### Search among films with (11-20) faces for a given electron affinity

The question here is which of 14 films with (11-20) faces has an electron affinity of 3.7 eV, within 0.1 eV. I calculated the electron affinity for one candidate at a time with PBE in GPAW.

For each candidate, the band gap was already available from earlier calculations. These values are as follows.

```
candidate,crystal structure,film,band gap (eV)
GaAs(11-20),wurtzite,6.1 Å,0.9
In2TeC(11-20),R3m,4.0 Å,1.0
AlGaInSb3(11-20),P3m1,9.0 Å,0.8
Si3C(11-20),P3m1,3.4 Å,0.2
CdSiN2(11-20),R3m,4.8 Å,0.5
SiGe(11-20),R-3m,"7.9 Å, H-capped",1.1
CdSnTe3(11-20),R3m,6.5 Å,0.3
B2PN(11-20),P3m1,8.7 Å,0.8
GaInBiAs(11-20),R3m,6.7 Å,0.3
MgZnSeS(11-20),P3m1,4.1 Å,3.1
SiC(11-20),wurtzite,"7.7 Å, H-capped",3.1
CaZn2As2(11-20),P-3m1,6.3 Å,0.6
MgCd2Te3(11-20),P3m1,7.0 Å,1.7
In2AsP(11-20),P3m1,10.7 Å,1.0
```

Earlier results for films with (11-20) faces show that those with a larger band gap mostly have a smaller electron affinity, and I used this to guide the choice.

I began with GaInBiAs(11-20), which gave 4.2 eV.

As the result was above the target, the next candidate needed a larger band gap. In2TeC(11-20), with 1.0 eV, gave 4.0 eV.

From the last two results, a linear estimate pointed to a band gap of about 2.0 eV. Among the remaining candidates, MgCd2Te3(11-20) was closest, with 1.7 eV, and its result was 3.7 eV.

Its value matches the target of 3.7 eV within the tolerance, so this is the crystal I was looking for.